To find a crystal with a density of states near the Fermi level of 0.26 states/eV per atom, within 0.03 states/eV per atom, among 10 crystals of three elements, we calculate the density of states near the Fermi level of the candidates one by one, with PBEsol in Quantum ESPRESSO. Before these calculations, the structures had been relaxed with a different method, rev-vdW-DF2.

Each candidate's mean atomic mass is known in advance. Here they are.

```
candidate  structure  mean atomic mass (u)
WPCl           P-6m2                 83.42
WPF            P-6m2                 77.94
AlPN2           Pmma                 21.49
CdSiF6        P4/mmm                 31.81
AlBP2           C2/m                 24.93
CoSO            P3m1                 35.66
WAsBr          P-6m2                112.89
ReMoS4            Cm                 68.40
MoAsBr         P-6m2                 83.59
ReWS4          P-6m2                 83.05
```

Earlier results for crystals of three elements show that those with a higher mean atomic mass mostly have a higher density of states near the Fermi level, and this guides the choice.

1. First we calculate MoAsBr and obtain 0.94 states/eV per atom.
2. Since the value is too high, we pick a candidate with a lower mean atomic mass. That is AlPN2, at 21.49 u, which yields 0.25 states/eV per atom.

So this is the crystal in question, and no further candidates need to be checked.